**Films with (10-10) faces that contain sulfur screened for a target electron affinity**

This entry records the search for a crystal, among 11 films with (10-10) faces that contain sulfur, with an electron affinity of 4.248 eV, within 0.050 eV. The electron affinity is calculated with HSE06 in VASP 6.6.1, one candidate at a time. The crystal structures had been relaxed with PBEsol before these calculations were performed. The band gap of each candidate is known from earlier calculations and is listed below.

| candidate | crystal structure | film | band gap (eV) |
|---|---|---|---|
| Pb6SeS5(10-10) | P-3m1 | 10.9 Å | 1.3 |
| Sn2PbSe2S(10-10) | P-3m1 | 7.3 Å | 0.9 |
| ZnS(10-10) | – | 10 Å, S at the surface | 3.5 |
| Zn3Se2S(10-10) | – | 10 Å, S at the surface | 3.1 |
| Cd4Se3S(10-10) | – | 15 Å, S at the surface | 2.1 |
| Sn3Se2S(10-10) | P-3m1 | 7.2 Å | 1.1 |
| Cd3Se2S(10-10) | – | 11 Å, S at the surface | 2.2 |
| Al2S3(10-10) | R-3c | 5.2 Å | 4.0 |
| HgS(10-10) | P6_3mc | 10.8 Å | 0.8 |
| CdS(10-10) | wurtzite | 14.3 Å | 2.4 |
| Zn3TeS2(10-10) | – | 10 Å, Te at the surface | 1.8 |

Earlier results for films with (10-10) faces that contain sulfur show that those with a larger band gap mostly have a smaller electron affinity. This trend guides the choice of the next candidate. HgS(10-10) is taken as the starting candidate, and its electron affinity is found to be 4.745 eV. With the value too high, Cd4Se3S(10-10) is chosen next for its larger band gap of 2.1 eV. The calculation returns 4.291 eV. The deviation from the target is within the tolerance, which identifies this crystal as the one sought.